## Choosing the pressure for a target lattice parameter c in TeSe5 (C2)

For TeSe5 (C2), we search for the pressure that gives a lattice parameter c of 10.5861 Å, with a tolerance of 0.0070 Å. The calculations use PBE in VASP. Runs can only be done at the following settings: 0, 1.5, 3 and 4.5 GPa.

The first run, at 0 GPa, gives 10.4228 Å.

The first run, at the outermost setting, gave a value that is too low. With that, the search can only move in one direction. Next comes 3 GPa, with a result of 10.5678 Å.

The direction was right but the step was too small. Going on to 4.5 GPa, we get 10.5863 Å.

That falls within the tolerance, so the search is finished.